Among 11 crystals of space group Cc, which one reaches a lattice parameter c of 7.0810 Å, to within 0.0800 Å? Candidates are calculated one by one with SevenNet-l3i5+D3(BJ) in SevenNet 0.13.0.

Each candidate's mean atomic mass is already available and appears in the table below.

```
candidate  mean atomic mass (u)
GaIn2N3                    56.9
Si5GeN8                    23.2
InCdAgSe3                  95.3
ZrSi2N4                    29.1
Al2GaSb3                   81.5
Si2CSO                     23.2
WMoSe4                     99.3
Mg2SiGeO6                  24.5
GaB2Sb3                    76.1
Mg2GeSnO6                  33.6
Si2GeN4                    26.4
```

For crystals of space group Cc, earlier results suggest that a higher mean atomic mass mostly goes with a larger lattice parameter c, and the choice of candidates follows this.

The first candidate is Si5GeN8, and its lattice parameter c comes out as 5.6827 Å.

That is too low, so the next candidate should have a higher mean atomic mass: Al2GaSb3, with 81.5 u. It gives 7.5028 Å.

A straight line through the last two results puts the target at a mean atomic mass of about 68.0 u. Of those left, GaB2Sb3 comes nearest (76.1 u). It gives 6.6490 Å.

Summary after three runs: the search found no crystal. With 7.0810 Å as the target, the search rule and the results in hand place the wanted mean atomic mass between 76.1 u and 81.5 u, and no remaining candidate has a value there. The closest result was 7.5028 Å, for Al2GaSb3.